We want to find the biaxial strain in the (001) plane at which Cs2TeCl6 (Fm-3m) attains a density of 3.57 g/cm³, to within 0.01 g/cm³. This is done with a series of calculations using PET-MAD-S 1.6+D3(BJ) in UPET. A run is possible at each of -1, 0, +1 and +2 %, and these are the only settings we can use.

Starting at +1 %, we obtain 3.54 g/cm³. The result up to this point is too low. It is known that stretching a crystal usually lowers its density, so the setting has to be shifted accordingly, and with 0 % the calculation gives 3.57 g/cm³. This meets the target of 3.57 g/cm³ within the tolerance, and so the search is finished.